## Setting pressure to reach a given minimum direct gap in HfPbSO2 (P4/mmm)

The pressure giving HfPbSO2 (P4/mmm) a minimum direct gap of 1.34 eV (within 0.01 eV) is sought. Each run uses PBE in Quantum ESPRESSO. Runs are available only at 0, 5, 10 and 15 GPa.

Run 1, at 0 GPa: 1.58 eV. Result of the first run is above the target. That run already sat at the limit of the range, so the search can only move one way. 5 GPa gives 1.51 eV. From a linear fit to the last two runs, target near 17.1 GPa. Closest setting 15 GPa gives 1.35 eV. The result is close enough to 1.34 eV. Search ends.